The task is set for BaTiO3 (cubic perovskite). At which strain along [111] under uniaxial stress does its mean nearest-neighbour distance come to 2.1391 Å, within 0.0010 Å? Calculations with PBEsol in Quantum ESPRESSO 7.5 are used to answer this. Available settings: -3.6, -2.4, -1.2 and 0 %. No other settings can be run.

The starting point is 0 %. There, 2.1541 Å is found. -1.2 % is chosen next. The reason is that the current value is too high and stretching a crystal usually moves its atoms apart. The run at -1.2 % gives 2.1465 Å. A straight line through the last two results points to about -2.4 %. The closest available setting, -2.4 %, gives 2.1393 Å. At -2.4 %, 2.1393 Å is obtained. This meets the target of 2.1391 Å. In all, three runs were made.